We have 10 crystals that contain oxygen. We want one with a shear modulus of 55.4 GPa, give or take 3.0 GPa. Each candidate is calculated in turn with MACE-MPA-0 in MACE. The following table lists the formation energy of the candidates. All values come from earlier calculations.

```
candidate           formation energy (eV/atom)
TiSnO4 (Pmmm)                           −2.467
Ba3Ru2SnO9 (P-3m1)                      −1.988
CdSnO3 (C2/m)                           −1.506
Zn2HgO3 (P3m1)                          −1.100
HfNbO4 (P-42_1m)                        −3.107
Sc2CuO4 (I4/mmm)                        −2.664
NaLiSc2Hf4O12 (Pm)                      −3.410
AlInO3 (P6_3/mmc)                       −2.425
ZnIn2SnO6 (R3)                          −1.693
NaLaHf2O6 (P4/mmm)                      −3.420
```

Among crystals that contain oxygen, a higher formation energy mostly goes with a lower shear modulus. Earlier results show this. It guides which candidate to try next.

The first candidate is TiSnO4. Its shear modulus comes out as 90.4 GPa. The last result is too high. So the next candidate has a higher formation energy: CdSnO3, at −1.506 eV/atom. It gives 25.6 GPa. The linear estimate from the last two results is a formation energy of about −1.948 eV/atom. Among the remaining candidates, Ba3Ru2SnO9 is nearest, with −1.988 eV/atom. The result is 64.3 GPa. Linear estimate from the last two results: formation energy about −1.877 eV/atom. Closest remaining candidate ZnIn2SnO6 (−1.693 eV/atom) gives 53.5 GPa. This is the crystal we were looking for. Its result matches the target, 55.4 GPa.